### Selecting from crystals that contain indium a crystal of given maximum zone-centre phonon frequency without LO shift

Among 11 crystals that contain indium, we seek one whose maximum zone-centre phonon frequency without LO shift is 621.98 cm⁻¹ within 20.00 cm⁻¹, calculating candidates one by one with MACE-MPA-0 in MACE 0.3.16.

The candidates, together with their mean atomic mass, already known, are set out below.

```
candidate         mean atomic mass (u)
In3CoNi2 (Cmmm)                   86.8
GaIn3S4 (Cmmm)                    67.8
Y3Sc2InN6 (C2/m)                  46.3
CrInF5 (Immm)                     37.4
Ga2InC2 (I4/mmm)                  55.7
Sc2AlInS6 (R3)                    42.4
In2Ni3Cu3 (R-3m)                  74.5
AlGaIn6N8 (P3m1)                  56.1
Ga4InAs5 (R3m)                    76.8
In4SbP2N (R3m)                    82.1
In6Sb3As2P (Cm)                  102.9
```

The choice is guided by earlier results for crystals that contain indium, in which the maximum zone-centre phonon frequency without LO shift is mostly lower where the mean atomic mass is higher.

We begin with In2Ni3Cu3, which gives 205.29 cm⁻¹. The next candidate, CrInF5, has a lower mean atomic mass, namely 37.4 u, since the last result was too low. Its value is 615.13 cm⁻¹. This is the crystal that was sought, and the search ends after two runs.